### Finding the pressure at which SiGeO4 (P6_3mc) reaches a given density

Consider SiGeO4 (P6_3mc). Calculations with PET-OMAD-S in UPET are used to find the pressure at which its density equals 2.703 g/cm³, to within 0.020 g/cm³. Only the settings 0, 5, 10 and 20 GPa are open to calculation, so the search proceeds over this list alone.

Starting at 10 GPa, we find 2.575 g/cm³. So far the value is too low. Since pressure raises the density, the next setting should lie on the side that corrects this, and we therefore try 20 GPa, which gives 2.714 g/cm³. The result lies within the tolerance, and the search for 2.703 g/cm³ is complete after two runs. By interpolation between the runs, the exact target of 2.703 g/cm³ corresponds to about 19.21 GPa.